For LiInTe2 (I-42d), find the thickness of a film with (110) faces that gives a mean nearest-neighbour distance of 2.745 Å, within 0.001 Å. Method PET-OMat-S, program UPET 0.3.1. Settings other than 6.9, 9.2, 11.5 and 13.8 Å cannot be run.

Start at 11.5 Å, giving 2.760 Å. Too high. A second run at 13.8 Å shows which way to go. It gives 2.764 Å.

Wrong way. Going to the other side, at 6.9 Å: 2.745 Å. This is within tolerance, and the search ends after three runs.